## Locating a target minimum optical phonon frequency for Th2BiN2 (I4/mmm) by scanning the pressure

We determine the pressure at which the minimum optical phonon frequency of Th2BiN2 (I4/mmm) reaches 55 cm⁻¹ within 1 cm⁻¹, using r2SCAN calculations in the unnamed plane-wave code. We considered exclusively the values 0, 1, 2 and 4 GPa.

Starting from 0 GPa, the result is 52 cm⁻¹. Starting from the outermost setting produced a result that was too low. This leaves one side of the range, and 1 GPa is tried next, giving 55 cm⁻¹. After two runs, 1 GPa is found to give 55 cm⁻¹, which meets the target of 55 cm⁻¹.